Search over strain along [11-20] under uniaxial stress for a target transverse strain of Bi2Te3 (R-3m)

This search looked for the strain along [11-20] under uniaxial stress that brought the transverse strain of Bi2Te3 (R-3m) to −0.6 %, within 0.1 %, using r2SCAN+D3(BJ) calculations in the unnamed code. Runs were possible only at -3, -1.5, +1.5 and +3 %.

The starting point was −3 %, where the value came out as 1.0 %.

At this point the result was too high. It is known that a crystal that is stretched in one direction usually shrinks across it, so the search moved to −1.5 %. This gave 0.5 %.

A straight line through the last two runs reached the target at about +1.8 %. The nearest available setting was +1.5 %, which gave −0.5 %.

Since this lay within the tolerance, the search was complete.